Which of 17 crystals of space group R-3m has a transverse speed of sound of 3.30 km/s, within 0.10 km/s? We calculate the transverse speed of sound for one candidate at a time with MACE-MPA-0 in MACE 0.3.16. We already know the mean atomic mass of each candidate. The values follow.

| candidate | mean atomic mass (u) |
|---|---|
| Co2Cu3 | 61.70 |
| LiAsO2 | 28.46 |
| SrMgS2 | 44.01 |
| GeSb2Te2Se2 | 104.18 |
| Hf2Al3Ir | 105.02 |
| YSc2Al2N5 | 30.28 |
| Zr5C2N3 | 52.22 |
| Ca3In3CdPb | 98.04 |
| CoPtSi4 | 61.06 |
| Y2In3N5 | 59.23 |
| Mn4C3O | 33.97 |
| Mg4CdO5 | 28.96 |
| CdCN2 | 38.11 |
| Sc4VN5 | 30.08 |
| Mg6SnO7 | 26.90 |
| Mg2SeS | 39.91 |
| ZrCrN2 | 42.81 |

Among crystals of space group R-3m, a higher mean atomic mass mostly goes with a lower transverse speed of sound, according to earlier results. The search uses this to choose among the candidates.

The first candidate is YSc2Al2N5, with a transverse speed of sound of 5.17 km/s. Since the value is too high, the next choice is CoPtSi4, with a higher mean atomic mass of 61.06 u. The calculation returns 2.49 km/s. We next calculate Zr5C2N3, whose mean atomic mass of 52.22 u lies nearest to the estimate of about 51.76 u from a straight line through the last two results. It gives 4.92 km/s. Joining the last two results by a straight line gives a mean atomic mass of roughly 58.11 u. We take Y2In3N5 (59.23 u), the nearest candidate left, and obtain 3.25 km/s. The search therefore ends with this crystal as the one sought.